Among 11 crystals that contain nitrogen, which reaches a density of 4.71 g/cm³ to within 0.20 g/cm³? Calculations with VASP 6.6.1 at the r2SCAN level, one crystal at a time, decide it.

Known values of the mean atomic mass for the candidates:

| candidate | structure | mean atomic mass (u) |
|---|---|---|
| Al2GaP2N | P3m1 | 33.3 |
| V2WN3 | P3 | 54.6 |
| TiAlN | I-4m2 | 29.6 |
| Ti4VN5 | R-3m | 31.2 |
| YScAlN3 | Amm2 | 33.8 |
| Ca2AuN | R3m | 72.8 |
| Zr2Zn4SiGeN8 | P1 | 41.0 |
| YAlIn2N4 | Ama2 | 50.2 |
| ZrHf3N4 | C2/m | 85.3 |
| ZrHfTiN3 | I4mm | 59.9 |
| ScAlB2N4 | P3m1 | 18.7 |

Among crystals that contain nitrogen, a higher mean atomic mass has mostly gone with a higher density in earlier results. The choice follows this.

For TiAlN, the first candidate, the result is 4.16 g/cm³. Since the value is too low, we pick Al2GaP2N with its higher mean atomic mass (33.3 u) and obtain 3.21 g/cm³. The result for Al2GaP2N went against the expected trend, so factors besides the mean atomic mass matter. The search goes on. Since the value is too low, we pick Zr2Zn4SiGeN8 with its higher mean atomic mass (41.0 u) and obtain 5.58 g/cm³. By a straight line through the last two results, the target lies at a mean atomic mass of about 38.2 u. The closest remaining crystal, YScAlN3 (33.8 u), gives 4.66 g/cm³. This lies close enough to the target of 4.71 g/cm³, which makes this crystal the answer.